## Mean nearest-neighbour distance of Nb4VC5 (R-3m) as a function of biaxial strain in the (11-20) plane

The task is to find the biaxial strain in the (11-20) plane at which the mean nearest-neighbour distance of Nb4VC5 (R-3m) reaches 2.189 Å, within 0.001 Å. MACE-MPA-0 calculations in MACE provide the answer. The available runs cover -1, 0, +1 and +2 % and no settings in between.

Starting at +2 %, the result is 2.219 Å. The current result is too high, and stretching a crystal usually moves its atoms apart. The search therefore tries 0 % next and obtains 2.212 Å. Progress is in the right direction but insufficient, so we push on to -1 %. This gives 2.189 Å. This is close enough to 2.189 Å to meet the tolerance, so no further runs follow.